Here is how I searched the 9 crystals of four elements for one with a volume per atom of 23.8 Å³, to within 0.6 Å³. Each volume per atom was calculated separately with MS2 in VASP. I started from the known mean atomic mass of each candidate, listed in the table below.

| candidate | structure | mean atomic mass (u) |
|---|---|---|
| CdHg3SeS3 | Amm2 | 111 |
| TaW2MoN4 | Amm2 | 88 |
| Ti3VW2N6 | Amm2 | 54 |
| Zr2HfSiO8 | C2/m | 43 |
| CrAlMo4N6 | R3 | 46 |
| Li2PbBiP | P4mm | 92 |
| TaNbAg2O6 | R-3 | 59 |
| Sr2HfTiO6 | P4/mmm | 50 |
| Sr2HfSnO6 | C2/m | 57 |

In earlier results for crystals of four elements, the ones with a higher mean atomic mass mostly have a larger volume per atom too, so I picked candidates with that in mind. My first choice was Sr2HfTiO6, and its volume per atom turned out to be 12.9 Å³. Being too low, the result pointed to a crystal with a higher mean atomic mass. That was Li2PbBiP, at 92 u, with a result of 24.0 Å³. That makes this crystal the one being looked for, and the search stops here.